Finding a target mean nearest-neighbour distance among crystals that contain zinc

Which of 12 crystals that contain zinc has a mean nearest-neighbour distance of 2.0881 Å, within 0.0300 Å? I calculated the mean nearest-neighbour distance with SevenNet-l3i5+D3(BJ) in SevenNet, one candidate at a time.

The table below gives the known mean atomic mass of every candidate.

| candidate | mean atomic mass (u) |
|---|---|
| Mg4ZnO5 (C2/m) | 24 |
| LaScZnO4 (I4mm) | 45 |
| Zn2AlIn3O8 (R-3m) | 45 |
| Zn2Hg2SeS3 (Pmm2) | 88 |
| MgZn3Se4 (Cm) | 67 |
| Zn5CdTe6 (Cm) | 100 |
| ZnGeO3 (R3c) | 37 |
| Zn2PCl (P3m1) | 49 |
| Zn2HgTe3 (P1) | 119 |
| HfZn2SiO6 (R3) | 43 |
| ZnHgSeS (R3m) | 94 |
| Zn2PI (R3m) | 72 |

I relied on a trend seen in earlier results for crystals that contain zinc: where the mean atomic mass is higher, the mean nearest-neighbour distance is mostly larger as well. I started with MgZn3Se4, which gives 2.4672 Å. Since the result is too high, the next candidate has a lower mean atomic mass. I chose Mg4ZnO5 (24 u), which gives 2.1042 Å. I therefore take this crystal as the answer to the search, after two runs in total.